# Which of the crystals that contain silver has the minimum optical phonon frequency we want

So we have 10 crystals that contain silver to pick from. Target minimum optical phonon frequency: 68.76 cm⁻¹, tolerance 3.00 cm⁻¹. Calculations are PBE+D3 in CP2K, one crystal at a time.

We already know the volume per atom of each candidate from earlier calculations. Here they are.

\begin{tabular}{lrr}
\hline
candidate & structure & volume per atom (Å³) \\
\hline
InAg & WC type & 20.52 \\
Ag2PbAsI & P3m1 & 27.92 \\
AgI & P4/nmm & 31.74 \\
LiAlAg2 & Heusler & 15.18 \\
LiIn2AgTe4 & I-4 & 33.13 \\
LiGaAg2 & Heusler & 15.40 \\
In2Ag4SnSb & Pmm2 & 21.97 \\
Li3Ag & Fm-3m & 15.44 \\
Cs2InAgBr6 & Fm-3m & 34.71 \\
Al2CuAgS4 & I-4 & 19.47 \\
\hline
\end{tabular}

We look at earlier results for crystals that contain silver. Those with a larger volume per atom mostly show a lower minimum optical phonon frequency. So we choose with that in mind.

1. Let's begin with In2Ag4SnSb. We get 25.20 cm⁻¹.
2. That's below the target. We go for a smaller volume per atom: Li3Ag, with 15.44 Å³. Result: 187.14 cm⁻¹.
3. Linear estimate: a volume per atom of about 20.21 Å³. Closest remaining: InAg, at 20.52 Å³. Value: 70.50 cm⁻¹.

That does it. The value for InAg is 70.50 cm⁻¹, within range of 68.76 cm⁻¹.